Which of 11 crystals of three elements has a band gap within 0.200 eV of 5.450 eV? Candidates are calculated one by one with TASK in VASP 6.6.1. The calculations use geometries relaxed earlier with HSE06+D3. For each candidate, the mean atomic mass is available in advance:

```
candidate          mean atomic mass (u)
AsOF (Cc)                         36.64
H3CF (P2_1/c)                      6.81
In2TeSe (P-3m1)                  109.05
Bi4Sb2Se3 (P-3m1)                146.26
H6C8O (P2_1)                       7.88
HfW2O8 (P-3m1)                    61.29
ZnH6C2 (P2_1/c)                   10.61
H4C8N (P-1)                        8.78
CuCN (R3m)                        29.85
Sb2TeSe2 (R-3m)                  105.81
NbAlF8 (Amm2)                     27.19
```

The candidates are crystals of three elements. For such crystals of three elements, earlier results link a higher mean atomic mass with a smaller band gap in most cases. The choice relies on this link.

The search starts with HfW2O8, which gives 4.876 eV. To bring the value up, CuCN is calculated next, with a lower mean atomic mass of 29.85 u. It yields 3.438 eV. For CuCN, the result departs from the rule of thumb and moves away from the target. Factors besides mean atomic mass play a role here. The search proceeds. Since the value is below the target, a crystal with a lower mean atomic mass is chosen next. This is H3CF (6.81 u), which gives 9.724 eV. On a linear estimate, the target corresponds to a mean atomic mass of about 22.48 u. Among the candidates not yet tried, NbAlF8 is closest with 27.19 u. Its result is 5.494 eV. This crystal meets the target, which ends the search.